Dependence of the maximum zone-centre vibration frequency of ZnTe (zinc blende) on the share of Te replaced by Se

At what share of Te replaced by Se does the maximum zone-centre vibration frequency of ZnTe (zinc blende) come to 199 cm⁻¹, within 3 cm⁻¹? To find out, calculations were run with PBE+D3(BJ) in CP2K. Calculations are available only at the settings 0, 25, 50 and 100 %.

The initial run is made at 0 % and gives 161 cm⁻¹.

The result of the first run, made at an end of the range, is too low. Only settings on one side are left, and 25 % comes next, giving 198 cm⁻¹.

This is close enough to the target of 199 cm⁻¹, and the search stops.